## Searching among crystals of space group R-3 for a wanted band gap

There are 13 crystals of space group R-3 to choose from. The target is a band gap of 2.976 eV, with a tolerance of 0.200 eV. The candidates are calculated one after another with PBEsol in VASP 6.6.1.

Earlier calculations provide the formation energy of all candidates. These values are listed below.

```
candidate   formation energy (eV/atom)
Cr2S3                            -0.75
Sr2ScBiO6                        -2.54
LiIrF6                           -1.88
La2MgBiO6                        -2.59
AlIn2RuO6                        -1.70
Mo6SbTe8                         -0.17
LuSbO3                           -2.43
LiTaF3                           -2.44
Pd4PtRuBi6                       -0.19
LuInO3                           -2.61
La2MgSiO6                        -3.31
Sb3Se8                           -0.05
Y2ScAlO6                         -3.51
```

We use a trend to guide the search. For crystals of space group R-3, earlier results link a higher formation energy to a smaller band gap in most cases.

For the first run, I chose La2MgSiO6. Its calculated band gap is 4.020 eV. Since the value is too high, the search moves to a higher formation energy. The next candidate is La2MgBiO6, with -2.59 eV/atom. It gives 0.000 eV. This result is too low. So the next candidate should have a lower formation energy. I chose LuInO3, with a formation energy of -2.61 eV/atom. It gives 2.613 eV. After three runs, no matching crystal was found. The search rule and the earlier results set the expected formation energy between -3.31 eV/atom and -2.61 eV/atom. However, no untried candidate has a formation energy in this interval. The nearest result belongs to LuInO3, with a value of 2.613 eV.